Searching among crystals of space group P3m1 that contain arsenic for a wanted formation energy

There are 11 crystals of space group P3m1 that contain arsenic to choose from. The target is a formation energy of -0.12 eV/atom, with a tolerance of 0.01 eV/atom. The candidates are calculated one after another with PBE in VASP. Each candidate has a known mean atomic mass. These values are given below.

```
candidate     mean atomic mass (u)
Al4As3P                       45.5
GaInAs2                       83.6
AlIn5As6                      87.6
In8Sb4AsP3                    98.3
Ga4As3P                       66.8
CaAl2GaAs                     47.7
Ga4In4Sb3As5                  92.4
In4As3P                       89.4
Ga4In2Sb3As3                  91.5
In4Sb3As                     112.4
Ga3InSb3As                    95.5
```

The choice of candidate follows earlier results. For crystals of space group P3m1 that contain arsenic, the mean atomic mass and the formation energy mostly rise together. The search begins with AlIn5As6. Its formation energy is -0.27 eV/atom. Since the value is too low, the search moves to a higher mean atomic mass. The next candidate is In4Sb3As, with 112.4 u. It gives -0.13 eV/atom. This crystal meets the target. No further candidates need to be checked.